**Finding the pressure that gives GeSb2Te4 (I-4m2) the wanted lattice parameter a**

The task is to find the pressure that brings the lattice parameter a of GeSb2Te4 (I-4m2) to 5.970 Å, within 0.003 Å, using LDA in CP2K. Here the choice is fixed in advance: a run is possible at 0, 0.5, 1, 1.5 and 2 GPa and at no other setting.

The first run, at 0 GPa, gives 6.007 Å. We are too high at this point. The physics helps here: pressure usually shortens the lattice parameters. So we move to 1 GPa, and that gives 5.972 Å. That is within the tolerance, so we stop.